Screening of crystals that contain tin for a chosen band gap

Which of 9 crystals that contain tin comes to a band gap of 5.297 eV, within 0.200 eV? Calculations with HSE06@PBE in GPAW, made one candidate at a time, answer this. The structures used here had previously been relaxed with PBEsol. The candidates and their known mean atomic masses are as follows.

```
candidate  structure  mean atomic mass (u)
SnPbH2O         Pmmn                    69
Mg4SiSnO8       P3m1                    27
HfGeSn2O8       Pmmm                    51
SiSn            R-3m                    73
Si3SnO8           P3                    28
Rb2SnBr6       Fm-3m                    85
Cs2SnPbI6     P4/mmm                   135
Zn4SnO5          I-4                    46
Rb2SnPbI6     P4/mmm                   126
```

Earlier results show a tendency among crystals that contain tin: a higher mean atomic mass mostly goes with a smaller band gap. This served as a guide for the choice.

I began with Rb2SnPbI6, which gave 1.001 eV. This is too low, so I turned to a crystal with a lower mean atomic mass: Si3SnO8, whose mean atomic mass is 28 u. It gave 5.321 eV. Its value matches the target of 5.297 eV within the tolerance, so this is the crystal I was looking for.